Selection by substitution energy among point defects in crystals that contain silicon

The 10 point defects in crystals that contain silicon are searched for a substitution energy of 4.1 eV, within 0.2 eV, by calculating one candidate at a time with MACE-MPA-0 in MACE 0.3.16.

For each candidate, the change in volume per atom from earlier calculations is as follows.

```
candidate  crystal structure                                                              defect  change in volume (%)
SiGeSn2O8               C2/m                                          In-doped, cell of 36 atoms                  0.46
Si3GeC2                I-4m2                                          Bi-doped, cell of 30 atoms                  4.97
Si5Sn                   P3m1                                          As-doped, cell of 24 atoms                  0.78
TiSiC2                  P3m1                                          As-doped, cell of 48 atoms                  2.04
Si3C                    P3m1                                           P-doped, cell of 32 atoms                  6.27
WSiC2                   P3m1                                           N-doped, cell of 36 atoms                 −1.24
Si2Ge2SnC               P3m1  As-doped, −2% biaxial strain in the (0001) plane, cell of 24 atoms                 −0.03
Si3Ge5Sn2              I-4m2                                          Sb-doped, cell of 30 atoms                  2.19
Si3SnO8                 Pmmm                                          Sb-doped, cell of 36 atoms                  5.13
TaSi3C4                 P3m1                                          Nb-doped, cell of 32 atoms                  0.07
```

Among point defects in crystals that contain silicon, those with a larger change in volume per atom have mostly had a higher substitution energy in earlier results, and the choice of candidates follows this. Starting with Nb-doped TaSi3C4 gives 0.0 eV. Since the value is too low, the search moves to a larger change in volume per atom: Sb-doped Si3SnO8 (5.13 %), giving 5.0 eV. By a straight line through the last two results, the target lies at a change in volume per atom of about 4.22 %. Bi-doped Si3GeC2 (4.97 %) is nearest and yields 4.0 eV. This crystal meets the target 4.1 eV within the tolerance and ends the search after three runs.